Finding the biaxial strain in the (10-10) plane that gives YAlNi4 (P-6m2) the mean nearest-neighbour distance I want

To find the biaxial strain in the (10-10) plane at which YAlNi4 (P-6m2) has a mean nearest-neighbour distance of 2.5103 Å (within 0.0010 Å), I ran a series of PBE calculations with VASP. Keep in mind that the available settings are limited to -1, 0, +1 and +2 %.

The search begins at 0 %, which gives 2.5008 Å.
Because stretching a crystal usually moves its atoms apart, a result that is too low points toward +1 %. Running that setting gives 2.5055 Å.
Following a linear estimate based on the last two runs, the target lies near +2.0 %. The nearest available choice, +2 %, gives 2.5108 Å.
That is within the tolerance of the target, so the search stops here.